Using r2SCAN+D3(BJ) in VASP, we look for the pressure at which Lu2Bi2AsCl (P3m1) reaches a density of 9.464 g/cm³, allowing 0.040 g/cm³ either way. Runs can only be done at the following settings: 0, 1, 2, 3 and 4 GPa.

Starting at 0 GPa, we get 8.617 g/cm³. Given that pressure raises the density, and with the last value too low, the search moves on to 2 GPa. That run gives 9.071 g/cm³. The last two runs, joined by a straight line, point to about 3.7 GPa. So we take 4 GPa, the closest available setting, which gives 9.441 g/cm³. With that, the result is inside the tolerance and no further runs are needed.